# Crystals of space group Pm-3m: locating a target maximum zone-centre phonon frequency without LO shift

Among 11 crystals of space group Pm-3m, which has a maximum zone-centre phonon frequency without LO shift of 93.47 cm⁻¹, within 20.00 cm⁻¹? We calculate the maximum zone-centre phonon frequency without LO shift for one candidate after another with PBEsol in CP2K. The candidates and their known mean atomic masses:

```
candidate  mean atomic mass (u)
Sr3InO                     78.7
Ca3SnO                     51.0
La3YN                     103.9
Ba3InO                    108.6
GaAl3N4                    25.8
Sr3ZnO                     68.8
LaAl6                      43.0
HfAg3C                    102.8
Ca4Te3Se                   77.8
Pb4Te3Se                  161.3
Ca3InO                     50.2
```

For crystals of space group Pm-3m, earlier results indicate that the maximum zone-centre phonon frequency without LO shift is mostly lower where the mean atomic mass is higher. The choice of candidates follows this trend.

The first run concerns Ba3InO and gives 191.51 cm⁻¹. The result exceeds the target. We therefore choose Pb4Te3Se, whose mean atomic mass is higher (161.3 u), and obtain 90.65 cm⁻¹. The target is met by Pb4Te3Se, which gives 90.65 cm⁻¹. This required two runs.